We sought the biaxial strain in the (001) plane at which the volume per atom of CdHgTeSe (Pmm2) reaches 31.38 Å³ to within 0.03 Å³, using PBEsol+SOC calculations in VASP. Runs are available at -3, -2, -1 and 0 % and at no other settings.

The first run was performed at -3 % and gave 30.76 Å³. It is known that stretching a crystal usually gives it more volume. With the current value too low, the search moved to -1 %, where the result was 31.18 Å³.

The last two results, joined by a straight line, point to about 0.0 %. A calculation at the nearest available setting, 0 %, gave 31.36 Å³. The result is within the tolerance, and no further runs were needed. In total the search took three runs.